The question here is at which biaxial strain in the (11-20) plane the volume per atom of TaSi2C3 (P3m1) reaches 11.92 Å³, within 0.01 Å³. Calculations with MACE-MPA-0 in MACE 0.3.16 are used to answer it. Calculations are available only at the following settings: -0.5, 0, +0.5 and +1 %.

Starting at 0 %, the result is 11.85 Å³. With the result too low, we can rely on a simple physical fact: stretching a crystal usually gives it more volume. The setting that this suggests next is +1 %, and it gives 12.01 Å³. Drawing a straight line through the two most recent results, the target lies at roughly +0.44 %. At the nearest setting, +0.5 %, the result is 11.93 Å³. This is within the tolerance, so the search ends here after three runs.